For Al2Cu2Rh (R3m), the share of Al replaced by Si that brings the lattice parameter c to 30.3844 Å within 0.0200 Å was sought through calculations with r2SCAN in VASP 6.6.1. Runs are restricted to the settings 0, 7.14, 12.5 and 25 %.

The search was begun at 25 %, where 30.1501 Å was obtained.

Since the first run, at the outermost setting, gave too low a value, only one direction was left open. Accordingly, 12.5 % was examined next, and 30.3865 Å was obtained. With this, the target was reached to within the tolerance after two runs in total.